Among 9 films with (0001) faces that contain rhodium, we look for one with a density of states near the Fermi level within 0.050 states/eV per atom of 1.362 states/eV per atom. Calculations with PBEsol in VASP are run for one candidate at a time.

We begin from earlier calculations, which give the following mean nearest-neighbour distance for the candidates.

```
candidate       crystal structure                     film  mean nearest-neighbour distance (Å)
Pd2Rh3(0001)                    –  11 Å, Pd at the surface                                 2.66
Rh3Si2(0001)                P-3m1                    5.0 Å                                 2.38
CoRh2Si2(0001)                  –  10 Å, Co at the surface                                 2.35
NiPtRh(0001)                    –  13 Å, Rh at the surface                                 2.54
Rh3Ru2(0001)                    –  11 Å, Ru at the surface                                 2.61
Rh(0001)                        –  11 Å, Rh at the surface                                 2.64
NiRh2Si2(0001)                  –  10 Å, Ni at the surface                                 2.35
PtRh2Si2(0001)                  –  10 Å, Pt at the surface                                 2.38
CuRh(0001)                      –   8 Å, Rh at the surface                                 2.52
```

In films with (0001) faces that contain rhodium, as earlier results show, the density of states near the Fermi level is mostly higher where the mean nearest-neighbour distance is larger. This points to which candidate to take.

We begin with Pd2Rh3(0001). Its density of states near the Fermi level comes out as 1.926 states/eV per atom.

Since the value is too high, we choose CuRh(0001), whose mean nearest-neighbour distance is smaller, at 2.52 Å. Its result is 0.986 states/eV per atom.

From a straight line through the two latest results, we expect the target near a mean nearest-neighbour distance of 2.58 Å. The nearest remaining candidate is Rh3Ru2(0001), with 2.61 Å, which gives 1.518 states/eV per atom.

The result is above the target. We therefore turn to a crystal with a smaller mean nearest-neighbour distance, namely NiPtRh(0001) (2.54 Å), and obtain 1.413 states/eV per atom.

To summarize the outcome: the wanted crystal should have a mean nearest-neighbour distance between 2.52 Å and 2.54 Å, judging by the results and by the rule used throughout. None of the untried candidates lies there, so the search stops without a match. For reference, the closest value is 1.413 states/eV per atom, found for NiPtRh(0001).